Here the question is which of 15 crystals that contain tellurium reaches a formation energy of -0.3027 eV/atom, within 0.0300 eV/atom. The candidates are calculated with PBE+D3(BJ) in Quantum ESPRESSO, one at a time.

Each candidate's mean atomic mass is known in advance. The values are as follows.

```
candidate,structure,mean atomic mass (u)
GaTeCl,Pnnm,77.6
Bi2Sb2Te5Se,P2/m,137.8
BiSb3Te4S2,R3m,114.9
AlInTeSe,Pm,87.1
In4TeSe2S,P3m1,97.1
BiSbTe,P3m1,152.8
InSb3Te3Se3,Cm,110.0
Bi2Sb2TeSe3S2,Pm,109.0
GaInTeSe2,R3m,94.0
LaTeCl,P6_3mc,100.7
In2Sb2Te3Se3,Pm,109.3
AlIn2Te2S2,P3m1,82.3
Bi3SbTe3S3,R3m,122.8
As2Te2Se,R3m,96.8
Sn4TeSe3S4,P3m1,80.6
```

The choice is guided by earlier results for crystals that contain tellurium. In these, a higher mean atomic mass mostly comes with a higher formation energy.

1. We begin with GaTeCl. Its formation energy comes out as -0.7504 eV/atom.
2. As the value falls short of the target, a crystal with a higher mean atomic mass is chosen next. This is In4TeSe2S, at 97.1 u, and the result is -0.4331 eV/atom.
3. A straight line through the last two results puts the target at a mean atomic mass of about 105.1 u. Of the remaining candidates, Bi2Sb2TeSe3S2 comes nearest, with 109.0 u, and gives -0.3188 eV/atom.

With -0.3188 eV/atom, Bi2Sb2TeSe3S2 reaches the target of -0.3027 eV/atom, after three runs in all.